Search for a band gap target among crystals of space group P-62m

Problem: which of 8 crystals of space group P-62m has a band gap of 0.65 eV within 0.03 eV? The band gap is calculated one candidate at a time with GFN1-xTB in tblite.

The following table gives the known mean atomic mass of all candidates.

| candidate | mean atomic mass (u) |
|---|---|
| B6SbN5 | 21.4 |
| InB5P6 | 29.6 |
| Ge5C | 62.5 |
| B6AsN5 | 17.5 |
| B6P5N | 19.5 |
| ScB5P6 | 23.7 |
| TiO | 31.9 |
| B6PN5 | 13.8 |

Among crystals of space group P-62m, a higher mean atomic mass has in earlier results mostly gone with a smaller band gap. The choice of candidates follows this rule. Calculation begins with B6SbN5, which gives 0.27 eV. Since the value lies below the target, B6PN5 is chosen for its lower mean atomic mass of 13.8 u. It yields 1.11 eV. A straight line through the last two results puts the target at a mean atomic mass of about 18.0 u. Of the crystals left, B6AsN5 comes nearest, with 17.5 u, and gives 0.67 eV. With this result the crystal matches the target of 0.65 eV within the tolerance, and the search stops.